### Screening crystals of space group Imm2 for a given mean nearest-neighbour distance

The aim is to find which of 12 crystals of space group Imm2 has a mean nearest-neighbour distance of 1.8685 Å, to within 0.0300 Å. The mean nearest-neighbour distance is calculated for one candidate at a time with MACE-MPA-0 in MACE 0.3.16.

The table below lists the known mean atomic mass of each candidate.

```
candidate   mean atomic mass (u)
ZrSi2SnC2                     48
SiGeSn                        73
SiGe2SnO8                     35
NaInCuS3                      50
Si6GeSn2C7                    35
CoIrRu                       117
In5AsP4                       77
ZrHfNbN3                      67
EuZn2AlPt                    101
Zr2VCN2                       46
Al3Ga2As4P                    55
CdPb2TeSe2                   135
```

In earlier work on crystals of space group Imm2, those with a higher mean atomic mass were mostly found to have a larger mean nearest-neighbour distance. Candidates are picked with this in mind.

1. A first calculation, for CdPb2TeSe2, returns 2.9605 Å.
2. With the value above the target, a candidate with a lower mean atomic mass is needed, and SiGe2SnO8 (35 u) gives 1.8675 Å.

This crystal is therefore the one being looked for.